# Search over pressure for a target band gap in InBPN (P3m1)

We look for the pressure that gives InBPN (P3m1) a band gap of 1.433 eV, to within 0.020 eV, using PBE0 in PySCF 2.15.1. The structures come from an earlier relaxation with PBEsol, a different method from the one used here. The only settings we can calculate are 0, 4, 8 and 12 GPa.

We start at 8 GPa and get 1.530 eV. Too high so far, and the direction is unclear from a single run. We add a run at 12 GPa: 1.580 eV. The linear estimate from the last two runs points to 0.2 GPa. We run at 0 GPa, the closest setting we have, and get 1.392 eV. A straight line through the last two runs reaches the target at about 2.6 GPa. The nearest available setting is 4 GPa, and it gives 1.470 eV. Neither 0 GPa nor 4 GPa gives a result within the tolerance of the target value, although 1.433 eV lies between them and the two settings are neighbours. 4 GPa is closer, at 1.470 eV. Drawing a straight line between the two results, the target falls at about 2.1 GPa.